This workflow looks for the biaxial strain in the (110) plane that brings the volume per atom of La2Ti2O7 (Fd-3m) to 12.926 Å³, with a tolerance of 0.020 Å³. The calculations use PET-MAD-S 1.6+D3(BJ) in UPET. Only the settings 0, +1, +2 and +3 % can be computed.

Starting at 0 %, the calculation returns 12.755 Å³. A result that is too low can be corrected with a known relation, namely that stretching a crystal usually gives it more volume. Following it, the search continues at +1 %, which gives 12.918 Å³. This value matches 12.926 Å³ within the tolerance, which ends the search.